Finding the share of Zr replaced by Ti that gives ZrC (rock salt) the wanted density

Using PBE in GPAW, we look for the share of Zr replaced by Ti at which the density of ZrC (rock salt) equals 6.24 g/cm³ to within 0.09 g/cm³. Keep in mind that calculations are available only at 0, 25, 50, 75 and 100 %, so the answer has to be one of these settings.

Starting at 50 %, we find 5.79 g/cm³. Since the result lies below the target and a single run shows no trend, we add a run at 75 %. It gives 5.36 g/cm³. A linear estimate from the last two points puts the target near 24 %. We take the closest setting, 25 %, and obtain 6.20 g/cm³. The target is met within the tolerance, and the search is complete.